For Pb6SeS5 (C2/m), we search for the biaxial strain in the (010) plane that gives a volume per atom of 28.07 Å³ within 0.05 Å³, calculating each setting with PET-OMat-S in UPET. Keep in mind that calculations are available only at -1.5, -0.75, 0, +0.75 and +1.5 %, so the answer has to be one of these settings.

We start at 0 % and obtain 27.56 Å³. So far the result is too low. Recall that stretching a crystal usually gives it more volume. Following that, we try +0.75 % next and obtain 27.81 Å³. A straight line through the last two runs reaches the target at about +1.53 %. The nearest available setting is +1.5 %, which gives 28.06 Å³. This meets the target of 28.07 Å³ within the tolerance, so no further runs are needed.